# Target density in crystals that contain selenium: a candidate search

For 12 crystals that contain selenium, the aim is to find one with a density of 4.941 g/cm³ (tolerance 0.200 g/cm³). The density was obtained one candidate at a time, using PBE+D3(BJ) in GPAW.

For each candidate, the mean atomic mass is already available:

```
candidate    structure  mean atomic mass (u)
CuSbSe2         P2_1/m                 85.81
Ta2Se           P4/nmm                146.96
Pt2Te2SeS         P3m1                126.07
ZrHf3Se5S3        P3m1                 93.14
GaAuSb2Se5        P3m1                100.56
SiSn3Se8         P-3m1                 84.67
GeSn3Se4S4        P3m1                 72.74
TiMo2SeS5         P3m1                 53.23
Ga7InTe3Se5       P3m1                 86.28
TaSn4SeS9         P3m1                 68.22
Ga3InSe4          P3m1                 79.98
Mo2Se3S           P3m1                 76.81
```

Earlier results for crystals that contain selenium indicate that those with a higher mean atomic mass mostly have a higher density, and the choice was guided by this. A first calculation for ZrHf3Se5S3 yields 6.653 g/cm³. The value is too high. A candidate with a lower mean atomic mass, GeSn3Se4S4 at 72.74 u, was calculated next and yields 5.222 g/cm³. A straight line through the last two results puts the target at a mean atomic mass of about 68.73 u. Of the remaining candidates, TaSn4SeS9 comes nearest (68.22 u), and it gives 5.173 g/cm³. This is too high, so a crystal with a lower mean atomic mass is taken next: TiMo2SeS5, with a mean atomic mass of 53.23 u. It gives 4.991 g/cm³. With the target of 4.941 g/cm³ matched within tolerance, the search ends at this crystal after four runs.